The goal is a substitution energy of -1.580 eV, within 0.200 eV, among 11 barium-doped crystals. Each candidate is calculated in turn, using PBEsol in VASP. From earlier calculations, the change in volume per atom of every candidate is already known:

| candidate | crystal structure | defect | change in volume (%) |
|---|---|---|---|
| Rb2SnCl6 | Fm-3m | Ba-doped, cell of 36 atoms | -1.707 |
| CsRbSb2O6 | Fm-3m | Ba-doped, cell of 40 atoms | 0.767 |
| SrPb3Se2S2 | R-3m | Ba-doped, cell of 32 atoms | 1.157 |
| CaHF | half-Heusler | Ba-doped, cell of 24 atoms | 6.302 |
| SrPtSi | P2_13 | Ba-doped, cell of 24 atoms | 1.054 |
| SrAg2Si2 | I4/mmm | Ba-doped, cell of 25 atoms | 1.357 |
| KLaTi2O6 | P4/mmm | Ba-doped, cell of 40 atoms | 1.068 |
| LaB6 | Pm-3m | Ba-doped, cell of 56 atoms | 0.904 |
| ZrTi2Pb3O9 | Pm | Ba-doped, cell of 30 atoms | -0.248 |
| CsO2 | I4/mmm | Ba-doped, cell of 24 atoms | -4.555 |
| SrAg2Ge2 | I4/mmm | Ba-doped, cell of 25 atoms | 1.237 |

Guiding the search is a trend seen earlier in barium-doped crystals, whose members with a larger change in volume per atom mostly show a higher substitution energy.

Starting from Ba-doped LaB6, the calculated substitution energy is 0.850 eV.

The value lies above the target. Next is Ba-doped Rb2SnCl6, whose change in volume per atom of -1.707 % is smaller, and it gives -1.566 eV.

Here the search ends, since this is the crystal that was looked for.